# Finding the pressure that gives Lu2TlAg (Heusler) the wanted maximum zone-centre phonon frequency without LO shift

The question is at which pressure the maximum zone-centre phonon frequency without LO shift of Lu2TlAg (Heusler) reaches 116 cm⁻¹, within 1 cm⁻¹. We answer it with PET-MAD-S 1.6 calculations in UPET. Runs exist for 0, 1.5, 3, 4.5 and 6 GPa. Those are the only settings we can pick from.

Our first setting is 0 GPa, and it gives 105 cm⁻¹. So the opening run was at the edge of the range, and it gave too low a value. There is no room to go further out, which means every remaining candidate is on one side. We take 1.5 GPa next and get 109 cm⁻¹. A linear estimate from the last two points puts the target near 4.1 GPa. So we go to 4.5 GPa, the closest available setting, and get 116 cm⁻¹. So the result falls within the tolerance, and the search is finished after three runs.